Suppose we need a crystal with a maximum zone-centre phonon frequency without LO shift of 685.6 cm⁻¹, within 20.0 cm⁻¹, from a set of 12 crystals that contain molybdenum. Calculations with PBE in the unnamed code are done for one candidate after another.

The table below lists the mean nearest-neighbour distance of each candidate, taken from earlier calculations.

```
candidate	structure	mean nearest-neighbour distance (Å)
WMoSi3Ge	Amm2	2.622
WMoO4	Cmmm	1.979
AuIrMo6	Pm-3	2.540
NbMoN2	P3m1	2.186
WMoSi2Ge2	Cm	2.642
Zr2V2WMo	C2/m	2.784
TiAl6Mo	C2/m	2.695
ZrMoN2	R-3m	2.227
Ta2Mo3	Fmmm	2.728
W2MoN3	I4/mmm	2.133
CsLiMoO4	F-43m	2.048
NbMo3C2N2	P3m1	2.176
```

In earlier results for crystals that contain molybdenum, the mean nearest-neighbour distance and the maximum zone-centre phonon frequency without LO shift mostly move in opposite directions, those with a larger mean nearest-neighbour distance having a lower maximum zone-centre phonon frequency without LO shift. We follow this trend in choosing. We begin with Zr2V2WMo, which gives 311.9 cm⁻¹. The result is too low. Following the rule of thumb, we pick ZrMoN2, which has a smaller mean nearest-neighbour distance of 2.227 Å, and obtain 527.0 cm⁻¹. The value lies below the target, so the next candidate should have a smaller mean nearest-neighbour distance. We choose WMoO4 (1.979 Å) and obtain 698.2 cm⁻¹. It matches the target of 685.6 cm⁻¹, and the search stops with this crystal.